For AlH3 (R-3c), the strain along [0001] under uniaxial stress is sought at which the mean nearest-neighbour distance comes to 1.7202 Å within 0.0005 Å. The runs use PBE in VASP 6.6.1. Calculations are available only at the following settings: -2, -1, 0, +1 and +2 %.

The run at +2 % comes first and gives 1.7282 Å. Because stretching a crystal usually moves its atoms apart and the value so far is too high, 0 % is the setting to try next. It gives 1.7227 Å. A linear estimate from the last two runs points to about −0.9 %. The closest setting available is −1 %, which gives 1.7202 Å. With this value inside the tolerance, the search is complete after three runs.